## Crystals of space group P3m1: locating a crystal with a chosen degree of spin polarisation near the Fermi level

The goal is a degree of spin polarisation near the Fermi level of 71.1 %, within 2.0 %. We test 11 crystals of space group P3m1 one by one, using PBEsol in VASP. We used structures relaxed with PBE.

The known mean atomic masses of the candidates are as follows.

```
candidate  mean atomic mass (u)
HfTa2CrN4                    81
TiCrN2                       32
CoNiRu                       73
CoPd                         83
TaCrMoC3                     61
MnHgS2                       80
Ta2CrRuN4                    71
MnNiPI                       68
TiTa2CrN4                    65
FeCuSe2                      69
VGaGeC                       51
```

For crystals of space group P3m1, mean atomic mass and degree of spin polarisation near the Fermi level mostly rise together in earlier results. A higher mean atomic mass therefore suggests a higher degree of spin polarisation near the Fermi level.

We start with Ta2CrRuN4. It gives 12.1 %.

Since this is too low, a crystal with a higher mean atomic mass is taken next: CoPd, with a mean atomic mass of 83 u, which gives 69.9 %.

This crystal is the one sought, and the search stops.